# Screening of crystals that contain antimony for a target shear modulus

Among 10 crystals that contain antimony, a crystal with a shear modulus of 41.1 GPa, within 2.0 GPa, is sought. Candidates are calculated one after the other with r2SCAN in the unnamed plane-wave code. Below, the candidates are listed together with their mean nearest-neighbour distance, known from earlier calculations.

```
candidate             structure  mean nearest-neighbour distance (Å)
IrSb3                      Im-3                                 2.64
NaSbO3         cubic perovskite                                 2.11
GaInSbP                     R3m                                 2.53
BaNa4SrCd2Sb4                Pm                                 3.12
Ga4SbAs2P                 P-42m                                 2.45
Al3In3SbAs3P2              P31m                                 2.50
AlB2SbAs2                  P3m1                                 2.21
Gd4BiSbO4                  Pmmn                                 2.51
Zn2CdSb2P4                P-42m                                 2.58
Ba2LaSbO6                   R-3                                 2.19
```

For crystals that contain antimony, it is known from earlier results that a larger mean nearest-neighbour distance mostly goes with a lower shear modulus. Candidates are chosen with this in mind.

1. A first calculation was made for GaInSbP, giving 34.4 GPa.
2. The value is too low. The search moves to a smaller mean nearest-neighbour distance. For Ga4SbAs2P, with 2.45 Å, the result is 45.3 GPa.
3. Drawing a straight line through the last two results gives a mean nearest-neighbour distance of about 2.48 Å for the target. Among those left, Al3In3SbAs3P2 (2.50 Å) is nearest, and it yielded 35.0 GPa.

At this stage the search is considered complete, with no crystal found. The results so far, read together with the search rule, point to a mean nearest-neighbour distance between 2.45 Å and 2.50 Å. No untried candidate is located in that range. Of all the results, the one for Ga4SbAs2P came closest, at 45.3 GPa. The total effort amounted to three runs.